Finding the strain along [100] under uniaxial stress at which Mg2SiO4 (Pnma) has the desired effective hole mass

At what strain along [100] under uniaxial stress does the effective hole mass of Mg2SiO4 (Pnma) reach 2.216 mₑ, within 0.005 mₑ? This is determined by calculations with r2SCAN in VASP. Runs can be carried out at the following settings only: -0.75, 0, +0.75 and +1.5 %.

The search begins at +0.75 %, with a result of 2.178 mₑ.

The result falls short of the target. To find which way to go, a further run is made at +1.5 %, which gives 2.214 mₑ. The result lies within the tolerance of the target value, so the search is complete after two runs.